**Controlling the volume per atom of HfSnS4 (P-3m1) with the pressure**

Runs with PBE+D3(BJ) in VASP were used to locate the pressure at which the volume per atom of HfSnS4 (P-3m1) equals 21.4 Å³ to within 0.1 Å³. Calculations can only be done at 0, 0.5, 1 and 2 GPa.

The first run, at 0 GPa, gives 22.0 Å³. So far the value is too high. The next setting follows from the fact that pressure lowers the volume per atom, which points to 0.5 GPa. Its result is 21.7 Å³. A linear estimate from the last two points puts the target near 1.00 GPa. The closest setting that can be run is 1 GPa, and it gives 21.4 Å³. With this result inside the tolerance, the search is complete after three runs.

For reference, this is the full list of runs, in the sequence they were carried out:

| pressure (GPa) | volume per atom (Å³) |
|---|---|
| 0 | 22.0 |
| 0.5 | 21.7 |
| 1 | 21.4 |